### Choosing from crystals of space group Cc by Debye temperature

Among 11 crystals of space group Cc, the aim is one with a Debye temperature of 458.8 K, within 20.0 K. Candidates are calculated one after another with PET-MAD-S 1.6 in UPET 0.3.1. For each candidate, the mean nearest-neighbour distance is known from previous calculations:

\begin{tabular}{lr}
\hline
candidate & mean nearest-neighbour distance (Å) \\
\hline
AlGa2Cd3Bi3Te3 & 2.74 \\
BaSeS & 2.59 \\
AlAuS3 & 2.35 \\
Cu2HgSiTe3Se & 2.50 \\
MgCd2TeS2 & 2.55 \\
Si3Ge3N8 & 1.76 \\
HfSi3Ge2N8 & 1.77 \\
InAuS3 & 2.40 \\
GaAuS3 & 2.34 \\
TiWO5 & 1.80 \\
Si2Ge3Sn & 2.44 \\
\hline
\end{tabular}

In earlier results for crystals of space group Cc, the Debye temperature was mostly lower where the mean nearest-neighbour distance was larger. I took this as the guide for the search.

I started with InAuS3. Its Debye temperature comes out as 193.1 K.

Since the value is too low, the next choice is TiWO5, whose mean nearest-neighbour distance is smaller at 1.80 Å. The result is 456.5 K.

TiWO5 gives 456.5 K, which meets the target. The search took two runs.